The aim is to determine the biaxial strain in the (001) plane at which the volume per atom of ZrO2 (P4_2/mnm) reaches 13.4 Å³ to within 0.1 Å³. The question is addressed through calculations with PBEsol in VASP 6.6.1. Runs were possible at 0, +1.2, +2.4 and +3.6 % only, and the discussion below is confined to these settings.

A first run is made at +1.2 %, yielding 12.9 Å³.

At +2.4 %, the calculation gives 13.2 Å³. This setting was selected because the preceding value was too low and because stretching a crystal usually gives it more volume.

The straight line defined by the last two results crosses the target at roughly +3.2 %. The run at +3.6 %, the nearest setting, gives 13.4 Å³.

With this result, the target of 13.4 Å³ is met within the tolerance, and the search concludes after three runs.

All calculations discussed in this section are summarised below in chronological order.

```
strain (%)  volume per atom (Å³)
1.2                         12.9
2.4                         13.2
3.6                         13.4
```